Goal: find the shear strain between [100] and [010] at which the minimum direct gap of GaAl3N4 (Pm) reaches 4.110 eV, within 0.006 eV. Calculations with SCAN in VASP 6.6.1 answer this. These calculations use structures previously relaxed with r2SCAN. Possible settings: 0, +1.2, +2.4 and +3.6 % only.

The first run, at +2.4 %, gives 4.031 eV. That is too low, and one run does not show which way to go, so a second run is made at +1.2 %. It gives 4.069 eV. A straight line through the last two runs reaches the target at about −0.1 %. The nearest available setting is 0 %, which gives 4.106 eV. Target reached within the tolerance after three runs, so no further runs are needed.